# Search over biaxial strain in the (001) plane for a target band gap of PHF2 (P2_12_12_1)

Calculations with r2SCAN+D3(BJ), performed in VASP, were used to establish at which biaxial strain in the (001) plane the band gap of PHF2 (P2_12_12_1) came to 3.252 eV within a tolerance of 0.020 eV. Runs were possible only at the following settings: -2, -1, 0, +1 and +2 %.

The initial setting was 0 %, for which 3.402 eV was obtained. This was higher than the target. A single result did not show in which direction to move, so the calculation was repeated at +1 %, which gave 3.480 eV. A linear estimate from the last two runs placed the target near −1.9 %. The run was made at the closest available setting, −2 %, and gave 3.239 eV. As this was within the tolerance, the search stopped at that point.